**A search among crystals of space group C2/m that contain oxygen for a given density: progress report**

The question is which of 14 crystals of space group C2/m that contain oxygen has a density of 6.827 g/cm³, within 0.200 g/cm³. We calculate the density with optB88-vdW in SIESTA, one candidate at a time. Below is the mean atomic mass of each candidate, which is available before any of the new calculations.

| candidate | mean atomic mass (u) |
|---|---|
| InCu7O4 | 52 |
| AlIn2Cu3O6 | 45 |
| TiSiSn2O8 | 37 |
| HfW3O8 | 72 |
| Ti2NbMoO8 | 34 |
| Ta2CdO6 | 63 |
| Sr2HfTiO6 | 50 |
| HfTa3O8 | 71 |
| TiRu3O8 | 40 |
| V2CdO6 | 34 |
| ZrHf3O8 | 63 |
| Sr2HfSnO6 | 57 |
| YScO3 | 36 |
| HfSnO4 | 60 |

Within crystals of space group C2/m that contain oxygen, earlier results link a higher mean atomic mass to a higher density in most cases. This relation shapes the choice of candidates. We started with YScO3, which gives 4.827 g/cm³. That is too low, so the next candidate should have a higher mean atomic mass. We chose Sr2HfTiO6, whose mean atomic mass is 50 u, and it gives 6.360 g/cm³. The last two results define a straight line that reaches the target at a mean atomic mass of about 54 u. Among those left, InCu7O4 is closest (52 u), and its result is 5.891 g/cm³. The result for InCu7O4 moved away from the target, against the rule of thumb, so the mean atomic mass is not all that counts. Since the value is too low, we picked HfSnO4, which has a higher mean atomic mass of 60 u. The result is 6.934 g/cm³. That matches the target of 6.827 g/cm³ within the tolerance, and the search ends after four runs.